Looking for the thickness of a film with (110) faces that gives AlN (zinc blende) an electron affinity of 3.173 eV (within 0.020 eV). Using PBE in VASP. Structures were relaxed beforehand with a different method, PBEsol. The available settings are 4.6, 6.2, 7.7 and 9.3 Å. Nothing in between can be run.

Started at 6.2 Å. Result: 3.270 eV.

Too high. One run does not show which way to go. Second run at 4.6 Å: 3.563 eV.

Last step made it worse. Reversed to 7.7 Å. Value: 3.166 eV.

The result is within the tolerance. The search is finished after three runs.